The target is a density of 11.0 g/cm³ for InNi2Bi (P4mm), within 0.1 g/cm³. We calculate with PBEsol in the unnamed plane-wave code to locate the pressure that gives it. Runs are available at 0, 4, 8, 12 and 16 GPa and at no other setting.

A first calculation at 12 GPa gives 11.6 g/cm³. It is known that pressure raises the density. As the present result is too high, the search continues with 4 GPa and finds 11.0 g/cm³. With this the search reaches 11.0 g/cm³ within the tolerance and stops.